Finding the biaxial strain in the (001) plane that gives BaTiO3 (Amm2) a wanted mean nearest-neighbour distance

The aim is to find the biaxial strain in the (001) plane at which BaTiO3 (Amm2) has a mean nearest-neighbour distance of 2.058 Å, to within 0.001 Å. Runs are made with PET-MAD-S 1.6 in UPET. The calculations are limited to -2.4, -1.6, -0.8 and 0 %, and no other settings are possible.

Run 1 is at 0 %. It gives 2.063 Å. The value so far is too high. Since stretching a crystal usually moves its atoms apart, the next setting should lie on the side that corrects this, so the next run uses -0.8 %. It gives 2.062 Å. That moved toward the target without reaching it. Going further, to -2.4 %, gives 2.052 Å. From the last two results, a straight line meets the target at roughly -1.44 %. The run at -1.6 %, the closest available, gives 2.058 Å. That is close enough to the target 2.058 Å, and the search ends after four runs.